For TiMoC (I-4m2), the biaxial strain in the (001) plane that gives a density of 6.62 g/cm³, within 0.01 g/cm³, is sought with PET-OMat-S calculations in UPET. Available settings for runs: -1, -0.5, 0, +0.5 and +1 %, and none in between.

A first calculation at +1 % yields 6.60 g/cm³. The value so far is too low. Since stretching a crystal usually lowers its density, the next run uses 0 %, which gives 6.65 g/cm³.

A linear estimate from the last two runs puts the target near +0.60 %. The closest setting, +0.5 %, yields 6.62 g/cm³. That is close enough to 6.62 g/cm³, within tolerance, so no further run is made.